Searching crystals that contain nitrogen for a target band gap

Which of 13 crystals that contain nitrogen has a band gap of 5.962 eV, within 0.200 eV? The band gap is calculated with HSE06 in VASP for one candidate at a time. All structures used here had first been relaxed with PBEsol. Below, each candidate is listed with its mean atomic mass, which is already known.

| candidate | structure | mean atomic mass (u) |
|---|---|---|
| YSc2Al3N6 | C2/m | 29 |
| Zr4Cr3N7 | C2/m | 44 |
| Ga3AsPN | P3m1 | 55 |
| Zr2SN2 | P-3m1 | 49 |
| ScGaN2 | Cm | 36 |
| YSc4Al3N8 | Pm | 29 |
| MgHfAl4N6 | Cm | 33 |
| Zr2HfSi3N8 | P1 | 40 |
| GaBPN | P3m1 | 31 |
| Al2InBN4 | P3m1 | 29 |
| Al5GaN6 | R3 | 24 |
| NaLiSi4N6 | Cm | 19 |
| Y2Al3Ga3N8 | Pm | 36 |

Since earlier results for crystals that contain nitrogen mostly pair a higher mean atomic mass with a smaller band gap, the candidates are chosen accordingly.

The first candidate is Y2Al3Ga3N8, whose band gap comes out as 3.374 eV. Too low a result calls for a lower mean atomic mass. The choice falls on NaLiSi4N6, whose mean atomic mass is 19 u, and it gives 6.063 eV. The result agrees with 5.962 eV within the tolerance, which identifies this crystal as the one sought.